Out of 13 crystals of space group P4/nmm that contain bromine, we want the one with a density of 6.0 g/cm³ within 0.1 g/cm³. The density comes from PBE calculations in Quantum ESPRESSO 7.5, done candidate by candidate.

Each candidate's mean atomic mass is known in advance and given below.

\begin{tabular}{lr}
\hline
candidate & mean atomic mass (u) \\
\hline
Ag2IBr & 105.6 \\
SrIBr & 98.1 \\
BaBrF & 78.7 \\
PbIBr & 138.0 \\
PbBrCl & 107.5 \\
FeBrCl & 57.1 \\
ZrBrCl & 68.9 \\
BaBrCl & 84.2 \\
YBrO & 61.6 \\
SrBrF & 62.2 \\
TiBrCl & 54.4 \\
CdIBr & 106.4 \\
SnIBr & 108.5 \\
\hline
\end{tabular}

A useful guide for crystals of space group P4/nmm that contain bromine: in earlier results, a higher mean atomic mass mostly came with a higher density. We choose candidates with this in mind.

For CdIBr, the first candidate, the density is 5.3 g/cm³.

That is too low, so next we take a crystal with a higher mean atomic mass: PbIBr, whose mean atomic mass is 138.0 u. It gives 6.0 g/cm³.

That is close enough to 6.0 g/cm³, and this crystal is the one we were after.